### Finding the strain along [0001] under uniaxial stress that gives RbSn2P3O12 (R-3) a chosen minimum direct gap

For RbSn2P3O12 (R-3), the minimum direct gap should reach 4.458 eV, within 0.007 eV. The task is to find the strain along [0001] under uniaxial stress at which this happens. Each run is an r2SCAN calculation in VASP 6.6.1. We were limited to runs at -0.8, 0, +0.8 and +1.6 %.

The first run, at 0 %, gives 4.557 eV.

The result is above the target. With only one run, the direction is not yet known. A second run at -0.8 % gives 4.601 eV.

A linear estimate from the last two runs puts the target near +1.80 %. The closest setting I can use is +1.6 %. The result there is 4.456 eV.

This result is within the tolerance of the target. The search ends here.